# Which pressure gives ScGaN2 (P4/mmm) the wanted lattice parameter a

The target was a lattice parameter a of 3.0897 Å for ScGaN2 (P4/mmm), within 0.0030 Å, reached by varying the pressure. The calculations used PBE in ABINIT. Runs were possible only at 0, 3, 6 and 12 GPa.

At 0 GPa, the first run gave 3.1176 Å. The last value came out too high. As pressure usually shortens the lattice parameters, the appropriate side was clear, and 3 GPa produced 3.1022 Å. A straight line through the last two runs reached the target at about 5.4 GPa. The nearest available setting, 6 GPa, gave 3.0880 Å. This was close enough to 3.0897 Å to end the search. In total it took three runs.